### The biaxial strain in the (0001) plane at which CoPd3Te2Se2 (P3m1) reaches the wanted density

In this part we want to find the biaxial strain in the (0001) plane at which the density of CoPd3Te2Se2 (P3m1) reaches 8.54 g/cm³, within 0.01 g/cm³. To answer this we ran calculations with PBE in VASP. The calculations could be done at -1.2, 0, +1.2 and +2.4 % only.

At +1.2 %, the result is 8.38 g/cm³. Since stretching a crystal usually lowers its density and our value was too low, it made sense to try -1.2 % next. That run gave 8.54 g/cm³. That lies within the tolerance of the target, so no more runs are needed.